### The density across crystals with the fluorite structure: a search for a set value

The task is to find which of 11 crystals with the fluorite structure has a density of 11.61 g/cm³, within 0.30 g/cm³. The density is calculated for one candidate at a time with r2SCAN in VASP 6.6.1. The mean atomic mass of each candidate is already known and is listed below.

```
candidate  mean atomic mass (u)
HfSe2                       112
SrBr2                        82
HgSn2                       146
SrF2                         42
CaH2                         14
SrCl2                        53
PbF2                         82
TiBr2                        69
LuH2                         59
HfCl2                        83
AuBi2                       205
```

The selection relies on a trend seen in earlier results for crystals with the fluorite structure: a higher mean atomic mass mostly accompanies a higher density.

The first calculation, for HfSe2, gives 8.04 g/cm³.

With the value too low, the next choice is HgSn2, whose mean atomic mass of 146 u is higher. The calculation gives 8.43 g/cm³.

This is below the target, so a crystal with a higher mean atomic mass is taken next: AuBi2, with a mean atomic mass of 205 u. It gives 11.77 g/cm³.

The target of 11.61 g/cm³ is met by AuBi2, which gives 11.77 g/cm³.